## Finding the strain along [100] under uniaxial stress that sets the density of AlGaIn4N6 (Cm)

The target is a density of 6.426 g/cm³ for AlGaIn4N6 (Cm), within 0.005 g/cm³. The setting to vary is the strain along [100] under uniaxial stress. Each run uses r2SCAN in VASP. We can run the calculation at -3.6, -2.4, -1.2 and 0 % only.

The first run is at 0 %. It gives 6.397 g/cm³. At this point the value is too low. The next setting follows from a known fact: stretching a crystal usually lowers its density. So we take −1.2 %. This gives 6.429 g/cm³.

This meets the target 6.426 g/cm³. No further runs are needed. Interpolation between the runs puts exactly 6.426 g/cm³ at about −1.09 %.